Screening crystals of space group Imm2 that contain sulfur for a target band gap

The question here is which of 13 crystals of space group Imm2 that contain sulfur has a band gap of 2.682 eV, within 0.080 eV, where the band gap is calculated with HSE06@PBE in GPAW 26.7.0 one candidate at a time. The crystal structures used here had been relaxed beforehand with r2SCAN. Each candidate's mean atomic mass is known in advance, as shown in the following table.

```
candidate   mean atomic mass (u)
Sn2SeS3                    68.76
Zn3Se2S                    64.36
Na3LiZn2S4                 33.49
MgZn2Hg2S5                 71.65
Zn5SeS4                    53.41
Na2Bi2SO3                  68.00
Zn3TeSeS                   72.46
MgZn4S5                    44.61
Cd3TeSeS                   95.98
Zn3SeS2                    56.54
MgCd2S3                    57.55
Mg4ZnSe2S3                 41.67
K4HfCS6                    44.94
```

The choice is guided by a pattern seen in earlier results for crystals of space group Imm2 that contain sulfur: a higher mean atomic mass mostly comes with a smaller band gap. A first calculation for Zn5SeS4 gives a band gap of 2.931 eV. Because the result is too high, we choose MgCd2S3 next, whose mean atomic mass of 57.55 u is higher. Its value is 2.662 eV. That matches the target of 2.682 eV closely enough, and this crystal is the one the search was after.